Calculations at the MACE-MPA-0 level in MACE 0.3.16 were used to locate the pressure at which ZrHfO4 (R-3m) attains a density of 8.446 g/cm³, to within 0.009 g/cm³. Runs can be carried out only at 0, 1.5, 3, 4.5 and 6 GPa, with no intermediate settings.

Starting at 3 GPa, we obtain 8.377 g/cm³. With the current value too low, the choice of the next setting follows from the fact that pressure raises the density. Accordingly, 6 GPa is calculated next and yields 8.474 g/cm³. The linear estimate based on the last two runs is about 5.1 GPa, and the closest setting that can be used, 4.5 GPa, gives 8.427 g/cm³. The target of 8.446 g/cm³ lies between the results for the neighbouring settings 4.5 GPa and 6 GPa, but neither result is within the tolerance. The closer of the two is 4.5 GPa, with 8.427 g/cm³, and a straight line between the two results reaches the target at about 5.1 GPa.